We look for the pressure that gives HfPd5 (F-43m) a lattice parameter a of 7.304 Å, to within 0.006 Å, using PBE in VASP. We can run the calculations only at 0, 2.5, 5 and 10 GPa.

The run at 0 GPa gives 7.338 Å. The value so far is too high. Since pressure usually shortens the lattice parameters, the next run moves to 5 GPa, which gives 7.271 Å. From the last two runs a straight line gives roughly 2.5 GPa. We take 2.5 GPa as the nearest setting. Result: 7.303 Å. This is within the tolerance, so the search stops here.